### Searching among crystals that contain indium for a crystal with a chosen maximum zone-centre phonon frequency without LO shift

Which of 14 crystals that contain indium has a maximum zone-centre phonon frequency without LO shift of 328.2 cm⁻¹, to within 20.0 cm⁻¹? The maximum zone-centre phonon frequency without LO shift is calculated for one candidate after another with LDA in CP2K 2026.2. Listed here is bulk modulus for the candidates, as found in earlier calculations.

```
candidate          bulk modulus (GPa)
GaInSbAs (Pmm2)                 56.83
AlGaInP3 (P3m1)                 81.84
InAgSe2 (P3m1)                  56.88
KInSe2 (I4/mcm)                 28.35
In3As2P (Imm2)                  63.06
AlInO3 (R3c)                   185.63
In2PBr (Pmn2_1)                 20.92
AlIn4AsP4 (Imm2)                71.67
AlIn2SbAs2 (P3m1)               57.10
Al2GaInO6 (R3)                 218.74
In2SbP (P-4m2)                  56.41
InI (Cmcm)                      24.80
InB3P4 (P-43m)                 129.48
InBiSe3 (C2/m)                  41.20
```

The choice of candidates draws on earlier results for crystals that contain indium, in which those with a higher bulk modulus mostly show a higher maximum zone-centre phonon frequency without LO shift. Starting with KInSe2, the calculation gives 236.8 cm⁻¹. Too low. Next is In2SbP, whose bulk modulus of 56.41 GPa is higher, with a result of 286.2 cm⁻¹. Joining the last two results by a straight line gives a bulk modulus of about 80.27 GPa. AlGaInP3, with 81.84 GPa, is nearest among those left and yields 444.4 cm⁻¹. Next, In3As2P is chosen, since its bulk modulus of 63.06 GPa lies nearest to the 63.16 GPa given by a straight line through the last two results. It gives 315.1 cm⁻¹. That matches 328.2 cm⁻¹ closely enough, so the search stops after four runs.